Which biaxial strain in the (0001) plane gives La2LuYO6 (P3m1) a mean nearest-neighbour distance of 2.3213 Å? A result within 0.0010 Å counts as a hit. Runs are made with PBE in Quantum ESPRESSO. Settings in between cannot be run. The allowed settings are -3, -2, -1 and 0 %.

We begin with 0 %. This gives 2.3291 Å. So far the result is too high. Since stretching a crystal usually moves its atoms apart, we move to -1 %. The result is 2.3211 Å. This value is close enough to the target. No further runs are needed.